Finding the biaxial strain in the (110) plane that gives Zr3Au (Pm-3n) a set volume per atom

The task: find the biaxial strain in the (110) plane that gives Zr3Au (Pm-3n) a volume per atom of 19.812 Å³, within 0.030 Å³. We calculate with PBEsol in VASP. Only a fixed set of settings is available: -3, -2, -1 and 0 %.

We start at 0 %. The result is 20.237 Å³. Physics points the way here: stretching a crystal usually gives it more volume. With the value too high, we pick -2 %. The result is 19.811 Å³. This lies within the tolerance of the target, so the search ends.